**Search among crystals of space group P1 that contain ruthenium for a target volume per atom**

The task is to find which of 9 crystals of space group P1 that contain ruthenium has a volume per atom of 12.77 Å³, within 0.08 Å³. The volume per atom is calculated for one candidate at a time, with PBE in the unnamed code.

The candidates and their known mean atomic mass are listed below.

```
candidate       mean atomic mass (u)
Cu5Au8Ru7                        130
Au2RhRu2                         140
Au6Ru3Os7                        176
Co8CuPd3Rh3Ru                     79
AgPd3Pt5Rh2Ru5                   132
Cu5AuRu2                          90
Cu5Rh8RuOs2                      101
Pt3RhRuOs11                      180
Cu5AgRhIr4Ru                     117
```

Within crystals of space group P1 that contain ruthenium, the volume per atom is mostly larger where the mean atomic mass is higher. This rule from earlier results directs the search.

The search starts with AgPd3Pt5Rh2Ru5. The result is 14.84 Å³. This result is too high. A crystal with a lower mean atomic mass is therefore next. This is Co8CuPd3Rh3Ru, with a mean atomic mass of 79 u. It gives 12.78 Å³. The tolerance is met. The search ends after two runs.